The question here is which of 16 crystals that contain titanium has a formation energy of -3.31 eV/atom, within 0.10 eV/atom. The formation energy is calculated with r2SCAN in VASP, one candidate at a time. Earlier calculations give the mean nearest-neighbour distance for every candidate, as listed in the following table.

```
candidate            structure  mean nearest-neighbour distance (Å)
K2TiCl6                 P2_1/c                                2.540
Ti2GaC                P6_3/mmc                                2.288
TiTaAl3Co3                R-3m                                2.634
TiTa2VC2                    Pm                                2.098
Ti3IrSi4                    Pm                                2.476
Ti4TaW3C4                   Cm                                2.101
Ti2TaW3                   P3m1                                2.741
Sr2Ti2As2OF2            I4/mmm                                2.373
Ti2WMoC4                  C2/m                                2.164
YTiO3         cubic perovskite                                2.092
ZrHf2TiO8                 C2/m                                2.015
Y4Hf2TiSnO14              C2/m                                2.075
Ti2AlC                P6_3/mmc                                2.300
Sr3HfTi2O9                Cmmm                                2.113
Zr2HfTiS2O6                 C2                                2.025
KLaTi2O6                  Pmm2                                2.101
```

For crystals that contain titanium, a larger mean nearest-neighbour distance mostly goes with a higher formation energy, as earlier results show. We use this to choose among the candidates. We begin with Y4Hf2TiSnO14, which gives -3.62 eV/atom. This is too low, so we turn to a crystal with a larger mean nearest-neighbour distance: Ti4TaW3C4, with 2.101 Å. It gives -0.50 eV/atom. The result is too high. Following the rule of thumb, we pick YTiO3, which has a smaller mean nearest-neighbour distance of 2.092 Å, and obtain -3.29 eV/atom. This is the crystal we wanted, and the search ended after three runs.